I am looking for a crystal among 10 crystals of four elements whose volume per atom is 29.62 Å³, give or take 0.70 Å³. Each candidate is calculated separately with revPBE in SIESTA 5.4.2.

Known values of the mean atomic mass for all candidates:

| candidate | structure | mean atomic mass (u) |
|---|---|---|
| ScAlCu2O4 | P-3m1 | 32.9 |
| TiAlCoNi | Pmmm | 48.1 |
| HfMoN2F2 | P-4m2 | 56.7 |
| ZrHfNbN3 | Imm2 | 67.4 |
| Ni2Pt2Si3Ge | Pm | 83.1 |
| Cd4TeSeS2 | Cm | 90.0 |
| ZrTi2Pb3O9 | P4/mmm | 63.5 |
| GeSnSb4Te8 | P2/m | 121.4 |
| CoNiSiGe | P2_1/m | 54.6 |
| Al8Cu2PtRu | C2 | 53.3 |

Among crystals of four elements, a higher mean atomic mass has mostly gone with a larger volume per atom in earlier results, so I chose the next candidate on that basis.

First run: ZrHfNbN3, giving 11.79 Å³. Since the result is below the target, I picked a crystal with a higher mean atomic mass: GeSnSb4Te8, at 121.4 u. It gives 32.21 Å³. That is too high, so the next candidate should have a lower mean atomic mass. I chose Cd4TeSeS2, whose mean atomic mass is 90.0 u. It gives 29.69 Å³. This crystal meets the criterion, so I stopped after three runs.